# Worked example: choosing among crystals that contain copper by volume per atom

The task is to pick from 12 crystals that contain copper the one whose volume per atom comes within 0.5 Å³ of 20.1 Å³. Calculations with RPBE in VASP are run for one candidate at a time.

The table below gives the mean atomic mass of each candidate, which is known in advance.

```
candidate  structure  mean atomic mass (u)
CoCuSn2         Pnnm                 89.97
AlNiCu2        F-43m                 53.19
CdCu2O3         P3m1                 47.92
ZnCu       CsCl type                 64.46
Cu2Te           Imm2                 84.90
AlCu       CsCl type                 45.26
CuW3           Fm-3m                153.77
Cu2Te           C2/c                 84.90
Sr2CuWSe6      Fm-3m                 89.65
TiCu          P4/nmm                 55.71
NiCuSn2         Pnnm                 89.91
CuAgSn2         Pnnm                102.21
```

To guide the choice, we use what earlier results for crystals that contain copper show, namely that a higher mean atomic mass usually comes with a larger volume per atom. For ZnCu, our first candidate, the result is 13.6 Å³. The value lies below the target, so the next candidate should have a higher mean atomic mass. We take CoCuSn2, with 89.97 u, and obtain 18.5 Å³. If the last two results are joined by a straight line, the target falls at a mean atomic mass of about 98.30 u. The remaining candidate closest to this is CuAgSn2, with 102.21 u, and we find 22.4 Å³. Having completed three runs, we can state the outcome of the exercise. The rule of the search, read against the results obtained, requires a mean atomic mass between 89.97 u and 102.21 u if the crystal is to reach 20.1 Å³. Since none of the remaining candidates has a mean atomic mass in that range, the search stops here without a match, the nearest result being 18.5 Å³ for CoCuSn2.